Finding the biaxial strain in the (001) plane that gives MgPb2TeO6 (Fm-3m) a target maximum zone-centre phonon frequency without LO shift

We looked for the biaxial strain in the (001) plane that brings the maximum zone-centre phonon frequency without LO shift of MgPb2TeO6 (Fm-3m) to 738.48 cm⁻¹ (tolerance 1.00 cm⁻¹), calculating with PET-OMAD-S in UPET. Calculations can only be run at the following settings: -0.75, 0, +0.75 and +1.5 %.

At 0 % the result is 749.38 cm⁻¹.

Too high, but a single run gives no direction, so we added a run at +1.5 %. It gives 737.81 cm⁻¹.

That falls within the tolerance, which ends the search after two runs.